The question is at which pressure the change in volume per atom of MgSnPbBr6 (P312) reaches -9.17 %, within 0.50 %. I answered it with PBEsol calculations in the unnamed code. The calculations can only be done at 2, 4, 6 and 8 GPa. Any answer has to come from that set.

I started at 8 GPa and got -15.59 %. Since the first run used an extreme setting and its value was too low, the search can only move one way from there. The next run, with 6 GPa, gave -12.69 %. Drawing a straight line through the last two results puts the target at roughly 3.6 GPa. The closest available setting, 4 GPa, gives -9.33 %. 4 GPa does it, with -9.33 %. The target of -9.17 % was reached in three runs.